Which thickness of a film with (100) faces gives WO3 (P4/ncc) an electron affinity of 5.6 eV, within 0.1 eV? This is found by calculation, with PBEsol in the unnamed code. The choice is restricted to 5.2, 7.9, 10.5 and 13.1 Å.

A first run is made at 10.5 Å. It gives 7.1 eV.

Too high. The direction is not yet known, so a second run is made at 13.1 Å. It gives 7.5 eV.

This went the wrong way, so 7.9 Å is tried instead. It gives 6.6 eV.

That moved towards the target without reaching it, so the next run goes further, to 5.2 Å. It gives 5.6 eV.

This is close enough, and the search ends.

For reference, the runs above in the order they were made.

```
thickness (Å)  electron affinity (eV)
10.5                              7.1
13.1                              7.5
7.9                               6.6
5.2                               5.6
```